At which biaxial strain in the (0001) plane does the in-plane stress of Hf2Ta2NbC5 (R-3m) attain 11.3 GPa, within a tolerance of 1.0 GPa? This question is addressed by PBEsol calculations in VASP. Calculations could be carried out only at -2, -1, +1 and +2 %.

We begin at -1 %, which gives -6.3 GPa. The value obtained so far is too low. Since more stretching needs more tensile stress, the next run used +2 %, which gave 11.4 GPa. The value thus meets the target of 11.3 GPa within the stated tolerance, and the search ends here after two runs.